## Finding the biaxial strain in the (010) plane that gives TiW (Cmmm) the wanted volume per atom

Goal: the biaxial strain in the (010) plane that brings the volume per atom of TiW (Cmmm) to 16.29 Å³, within 0.02 Å³. Each run is a calculation with PBE in CP2K. The setup allows runs at -0.8, 0, +0.8 and +1.6 %, with no settings in between or beyond these.

At 0 % the result is 16.14 Å³.

The value so far is too low. Since stretching a crystal usually gives it more volume, the next run moves to +0.8 %, which gives 16.29 Å³.

This lies within the tolerance of the target, so the search ends here.